The target is a lattice parameter c of 17.6166 Å for H11C19 (P2_1/c), within 0.0400 Å. The corresponding pressure is located by a sequence of PET-MAD-S 1.6+D3(BJ) calculations in UPET. Runs can be performed at 0, 0.5, 1 and 2 GPa and at no other settings.

At 0 GPa, the first calculation yields 18.3312 Å.

The current value is too high. It is known that pressure usually shortens the lattice parameters. The search therefore moves to 0.5 GPa, which yields 18.1163 Å.

A linear estimate from the last two runs gives about 1.66 GPa. Since 2 GPa is the nearest available setting, it is used next, yielding 17.6271 Å.

Since this is within the tolerance, the search terminates here, having required three runs.